The aim is to find the pressure that gives Be2C (antifluorite) a density of 2.55 g/cm³, to within 0.01 g/cm³. We run calculations with PBEsol in Quantum ESPRESSO to find it. The runs are limited to 0, 5, 10, 15 and 20 GPa.

The first run is at 0 GPa. It gives 2.49 g/cm³. The result was too low, so the setting had to change. From physics, pressure raises the density. This points to 10 GPa, which gave 2.61 g/cm³. A straight line through the last two runs reaches the target at about 5.0 GPa. The nearest setting we can use is 5 GPa. It gives 2.55 g/cm³. That is close enough to the target of 2.55 g/cm³. The search stops here.

The table below lists all runs in the order they were made.

```json
[
  {"pressure (GPa)": 0, "density (g/cm³)": 2.49},
  {"pressure (GPa)": 10, "density (g/cm³)": 2.61},
  {"pressure (GPa)": 5, "density (g/cm³)": 2.55}
]
```